This search looks for the biaxial strain in the (110) plane that brings the minimum direct gap of GaCuS2 (I-42d) to 1.250 eV within 0.010 eV, using VASP with r2SCAN. The set of settings that can be run is fixed to -3.6, -2.4, -1.2 and 0 %.

Running at -1.2 % first, we obtain 1.334 eV.

Too high so far. A second run at -3.6 % will show which direction to take, and it gives 1.456 eV.

Drawing a straight line through the last two points puts the target near +0.5 %. We run at 0 %, the closest setting we can use, and get 1.256 eV.

Since the value is within the tolerance, the workflow stops at this point.